One of 11 crystals that contain zinc is wanted with a formation energy of −0.99 eV/atom, within 0.06 eV/atom. Candidates are calculated one at a time with r2SCAN, using GPAW. What earlier calculations tell us about the volume per atom of the candidates is summarised in this table.

| candidate | structure | volume per atom (Å³) |
|---|---|---|
| ZnCd2Hg3Te6 | P1 | 34.0 |
| ZnS | zinc blende | 19.5 |
| ZnCu2GeTe4 | I-4 | 27.1 |
| Zn5SeS4 | Cm | 20.0 |
| ZnCu2PbS4 | I-42m | 20.7 |
| ZnGeO3 | R3c | 9.5 |
| Ca2ZnO3 | P-6m2 | 14.8 |
| ZnPbSeS | P4/mmm | 23.0 |
| ZnSnTeSe | P4/mmm | 25.4 |
| ZnCu2GeSe4 | I-42m | 21.8 |
| ZnAlGaSe4 | I-4 | 24.1 |

Earlier results for crystals that contain zinc offer a useful guide: among them, a larger volume per atom mostly goes with a higher formation energy. That pattern shapes the choice of which candidate to try.

First in line is ZnAlGaSe4, with a calculated formation energy of −0.88 eV/atom. That is too high, so the next candidate should have a smaller volume per atom: ZnPbSeS, with 23.0 Å³. It gives −0.46 eV/atom. Against expectation, ZnPbSeS takes the value away from the target. The volume per atom alone cannot decide the matter, and the search goes on. Since the value is above the target, the search moves to a crystal with a smaller volume per atom, namely ZnS (19.5 Å³), which gives −1.01 eV/atom. The result sits close enough to the target to settle the matter, and the search ends with this crystal after three runs.